### A beginner's guide to choosing among crystals that contain sulfur by band gap

Using G0W0@PBEsol in VASP, we calculate the band gap of one candidate at a time, looking among 11 crystals that contain sulfur for one that gives 0.78 eV within 0.03 eV. The structures used here were relaxed beforehand with rev-vdW-DF2, another method.

The table below gives the mean atomic mass of each candidate, which we know beforehand.

```
candidate     structure  mean atomic mass (u)
WMo3Te2S6            Pm                  76.6
CrMoSe2S2          P3m1                  61.7
Sc2Ge2S5          P-3m1                  43.9
MoSeS            P6_3mc                  69.0
Ge2Sn2Te2SeS         Pm                  93.6
Sn4TeSeS2            Pm                  93.2
WMoS4             P-6m2                  68.0
WS2            P6_3/mmc                  82.7
WMo3Te4S4            Pm                  92.5
Ge3SnS4              Pm                  58.1
ScGe2SbS5          P3m1                  52.5
```

A useful pattern from earlier results: among crystals that contain sulfur, a higher mean atomic mass mostly comes with a smaller band gap. We will use this as a guide.

Our first calculation is for MoSeS, with a result of 1.10 eV.

Too high. The next candidate should have a higher mean atomic mass, so we take WMo3Te4S4, at 92.5 u, and get 0.88 eV.

To bring the value down toward the target, we try Ge2Sn2Te2SeS, with a higher mean atomic mass of 93.6 u. The result is 0.54 eV.

The result is below the target. Following the rule of thumb, we move to a lower mean atomic mass and choose Sn4TeSeS2 (93.2 u), which gives 0.65 eV.

The search is now finished, and it has not found the crystal we were after. From the rule behind the search and the values computed so far, the mean atomic mass should fall between 92.5 u and 93.2 u. Checking the remaining candidates shows that none of them is in this range. The nearest result came from WMo3Te4S4, at 0.88 eV.